# Target minimum direct gap of Ge2NF (Aem2): scan over pressure

The minimum direct gap of Ge2NF (Aem2) was to be brought to 0.478 eV, within 0.010 eV, by choice of the pressure. The runs used rev-vdW-DF2 in VASP. No runs were possible between or beyond the listed settings, which were 0, 1.5, 3 and 4.5 GPa.

A first run at 0 GPa gave 0.703 eV.

With the first run already at the end of the available settings and its result too high, only one side was left to search. The run at 3 GPa followed and gave 0.480 eV. This was within the tolerance, and the search ended after two runs.